Using MACE-MPA-0 in MACE, we determined the pressure required for the lattice parameter c of In2Ge2Te4S (Cm) to equal 9.0440 Å within 0.0400 Å. Runs are available at 0, 2, 4 and 8 GPa and at no other settings.

The search started at 0 GPa, where the value obtained was 9.5970 Å. The current result was too high, and given that pressure usually shortens the lattice parameters, the appropriate next setting was 4 GPa. This run returned 8.9294 Å.

The target is enclosed by the results at 0 GPa and 4 GPa. The intermediate setting 2 GPa was therefore calculated and returned 9.0338 Å. With this value inside the tolerance, the search was concluded. Interpolating between the runs, exactly 9.0440 Å would be reached at about 1.96 GPa.